Using PBEsol in Quantum ESPRESSO, we search for the shear strain between [001] and [100] at which the band gap of Ba2CaTi3O9 (Cmmm) equals 1.719 eV to within 0.004 eV. The calculations, however, can be carried out only at 0, +1.2, +2.4 and +3.6 %, so any answer has to come from among these settings.

We begin at 0 %, where the calculation yields 1.805 eV. The first run was made at one end of the range of settings, and its value came out too high. Only settings on one side of it are left to try, so we turn next to +2.4 %, which gives 1.758 eV. A straight line through the last two runs reaches the target at about +4.4 %. The nearest available setting is +3.6 %, which gives 1.722 eV. The result therefore lies close enough to the target of 1.719 eV, and we stop after three runs.

The table below collects all of the runs just described, listed in the order in which they were carried out.

| strain (%) | band gap (eV) |
|---|---|
| 0 | 1.805 |
| 2.4 | 1.758 |
| 3.6 | 1.722 |